Goal: a maximum zone-centre phonon frequency without LO shift of 333.2 cm⁻¹ for AlSb (wurtzite), within 0.4 cm⁻¹, by varying the strain along [0001] under uniaxial stress. All runs use r2SCAN in VASP 6.6.1. The available settings are -2.25, -1.5, -0.75 and 0 %. Runs at other settings are not possible.

Starting at 0 %, the result is 324.7 cm⁻¹. The first run used an end of the available range and gave a value below the target. Only settings on one side remain, so -1.5 % is run next. It gives 330.4 cm⁻¹.

From a straight line through the last two results, the target lies near -2.24 %. At -2.25 %, the closest available setting, the result is 333.4 cm⁻¹. This is within the tolerance, so the search ends.